Target elastic constant C33 112.02 GPa, tolerance 4.00 GPa, among 10 crystals that contain antimony. Calculations one candidate at a time, r2SCAN in the unnamed code.

Candidates and their volume per atom from prior calculations:

| candidate | volume per atom (Å³) |
|---|---|
| MgSn2Sb2 (R-3m) | 28.453 |
| Ga4SbAs2P (P3m1) | 23.568 |
| Mo2SbP (P-6m2) | 16.835 |
| AlGa3In2Sb6 (P3m1) | 31.080 |
| La2Sb (I4/mmm) | 33.021 |
| Ba8Sb4H2O (I4/mmm) | 34.423 |
| LaAuSb2 (P4/nmm) | 26.481 |
| Al5Sb4As (I-4) | 28.017 |
| Sr2AgSbO6 (I4/m) | 13.437 |
| PdSb (NiAs type) | 20.622 |

Guide for the search: in crystals that contain antimony, earlier results pair a larger volume per atom mostly with a lower elastic constant C33. Starting with Sr2AgSbO6, the elastic constant C33 comes out as 175.13 GPa. The result is too high. The next candidate is Mo2SbP, with a larger volume per atom of 16.835 Å³. It gives 376.13 GPa. Mo2SbP does not follow the rule of thumb: its result is further from the target. Other factors besides the volume per atom play a part. A larger volume per atom should lower the result. Candidate Ba8Sb4H2O (34.423 Å³) gives 70.95 GPa. Linear estimate from the last two results: volume per atom about 32.056 Å³. Closest remaining candidate La2Sb (33.021 Å³) gives 111.40 GPa. This crystal is the one sought. Search complete.